The task is to find, among 10 crystals of space group Pmm2, one with a Debye temperature of 436 K ± 20 K. The candidates are calculated one after another with GFN1-xTB in tblite.

The table below gives the mean nearest-neighbour distance of every candidate, taken from earlier calculations.

| candidate | mean nearest-neighbour distance (Å) |
|---|---|
| Al3Ga3AsP5 | 2.405 |
| Ga4SbAs3 | 2.518 |
| Al5GaAs5P | 2.403 |
| In3As2P | 2.601 |
| Al3In3AsP5 | 2.430 |
| B3AsP2 | 1.991 |
| HfTi3C2N2 | 2.101 |
| Si3SnC4 | 1.925 |
| Si3PbC4 | 1.951 |
| Al4GaInAs4P2 | 2.392 |

For crystals of space group Pmm2, earlier results suggest that a larger mean nearest-neighbour distance usually comes with a lower Debye temperature, so the choice follows that trend.

The first candidate is Ga4SbAs3. Its Debye temperature comes out as 259 K.

The value is too low. Moving to a smaller mean nearest-neighbour distance, we calculate Al4GaInAs4P2, whose mean nearest-neighbour distance is 2.392 Å, and obtain 309 K.

A linear estimate places the target near a mean nearest-neighbour distance of 2.072 Å. The next candidate is HfTi3C2N2 (2.101 Å), the closest of those remaining, with a result of 604 K.

After three runs, the search stops. The guiding rule, applied to the results so far, calls for a mean nearest-neighbour distance between 2.101 Å and 2.392 Å, and no candidate that remains untried has a mean nearest-neighbour distance in that interval. The nearest value was found for Al4GaInAs4P2: 309 K.